The target is a minimum direct gap of 2.226 eV for Y2Al5BN8 (P3m1), within 0.010 eV. To find the pressure that gives it, runs with PBE in GPAW 26.7.0 were made. Runs are restricted to 0, 3, 6 and 9 GPa, and no intermediate settings can be computed.

At 9 GPa, the first run gives 2.465 eV. A value that is too high, from a first run at an extreme setting, leaves settings on one side only. Next in line was 3 GPa, which gave 2.336 eV.

Drawing a straight line through the last two results puts the target near −2.1 GPa, so the next run is at 0 GPa. It gives 2.231 eV. That is close enough to 2.226 eV, so the search stops after three runs.